Which of 9 gallium vacancies had a defect formation energy of 2.4 eV, within 0.3 eV? To find out, we calculated the defect formation energy of one candidate at a time, using r2SCAN+D3(BJ)-ATM in the unnamed plane-wave code.

The outward shift of the neighbours of each candidate was already known from earlier calculations. We listed these values in the table below.

```
candidate   crystal structure                                                defect  mean outward shift of neighbours (Å)
Ga3InSb3As               Amm2  Ga vacancy (next to 2 As and 2 Sb), cell of 31 atoms                                 -0.15
ScGa2N3                P6_3mc            Ga vacancy (site 1 of 2), cell of 47 atoms                                  0.20
Al2Ga2SnO8               C2/m                          Ga vacancy, cell of 38 atoms                                  0.16
ScGaCu2O4               P-3m1                          Ga vacancy, cell of 31 atoms                                  0.18
GaCuO2                   R-3m                          Ga vacancy, cell of 27 atoms                                  0.19
Ga2Ag2Te3S                 C2                          Ga vacancy, cell of 31 atoms                                 -0.19
Ga4CdO7                  C2/c            Ga vacancy (site 2 of 2), cell of 23 atoms                                  0.16
Ga4B2SbP5                P3m1            Ga vacancy (site 1 of 4), cell of 35 atoms                                 -0.29
Ga4In2SeS5                  –     Ga vacancy (site 3 of 4), sheet, cell of 35 atoms                                 -0.67
```

Our choice was guided by earlier results for gallium vacancies. In those, a larger outward shift of the neighbours had mostly come with a higher defect formation energy.

1. As the first candidate we took the Ga vacancy in Ga4CdO7. The result was 10.1 eV.
2. The result was above the target. We therefore picked the Ga vacancy in Ga4B2SbP5, with a smaller outward shift of the neighbours of -0.29 Å, and got 2.6 eV.

Since this matched the target of 2.4 eV closely enough, we had found the crystal we wanted.